Question: at which pressure does the volume per atom of CrFeB8 (C2/m) reach 7.236 Å³, within 0.010 Å³? Calculations with PET-OMat-S in UPET 0.3.1 answer it. Runs are possible only at the following settings: 0, 2, 4 and 8 GPa.

A first run at 0 GPa yields 7.351 Å³. 2 GPa is chosen next, because the value is too high and pressure lowers the volume per atom. It gives 7.295 Å³. A straight line through the last two runs reaches the target at about 4.1 GPa. The nearest available setting is 4 GPa, which gives 7.241 Å³. The result is close enough to 7.236 Å³, and the search is complete after three runs.